For YSc6InN8 (C2/m), the pressure is to be found at which the minimum direct gap equals 0.259 eV to within 0.004 eV. The question is answered by calculations with PBEsol, using SIESTA. No settings other than 0, 3, 6, 9 and 12 GPa were considered in the calculations.

First, a run at 9 GPa is performed, giving 0.235 eV. The value is too low. Since one run does not show which way to go, a second run is made at 6 GPa. It gives 0.257 eV. This value lies within the tolerance, so the search was concluded after two runs.